## Which of the films with (001) faces that contain carbon has the wanted surface energy

Our target is a surface energy of 3.573 J/m², with a tolerance of 0.100 J/m², somewhere among 13 films with (001) faces that contain carbon. We calculate the candidates one by one with PBE in VASP. The table below lists the mean nearest-neighbour distance of every candidate, as known from earlier calculations.

| candidate | crystal structure | film | mean nearest-neighbour distance (Å) |
|---|---|---|---|
| HfTa2C3(001) | Immm | 14.4 Å | 2.223 |
| ZrTa2C3(001) | Immm | 19.3 Å | 2.232 |
| NbC(001) | rock salt | 13.4 Å | 2.181 |
| TiTa2C3(001) | Immm | 4.7 Å | 2.170 |
| CaC2(001) | Cmcm | 4.8 Å | 1.744 |
| HfC(001) | rock salt | 16.3 Å | 2.283 |
| SrCO3(001) | Pnma | 12.7 Å | 1.549 |
| TiC(001) | rock salt | 13.0 Å | 2.126 |
| MgC2(001) | I4/mmm | 5.6 Å | 1.576 |
| HfTi2CN2(001) | Immm | 13.9 Å | 2.134 |
| Ta2NbC3(001) | Immm | 4.8 Å | 2.186 |
| Hf5CN4(001) | I4/m | 4.6 Å | 2.210 |
| Hf2TaC3(001) | I4/mmm | 6.9 Å | 2.232 |

Earlier results for films with (001) faces that contain carbon show that those with a larger mean nearest-neighbour distance mostly have a higher surface energy. This guides which candidate to try next.

First up is CaC2(001), with a result of 1.411 J/m². The result is below the target. We move to a crystal with a larger mean nearest-neighbour distance, ZrTa2C3(001) at 2.232 Å, and obtain 3.639 J/m². That settles it after two runs: this crystal is the one we were looking for.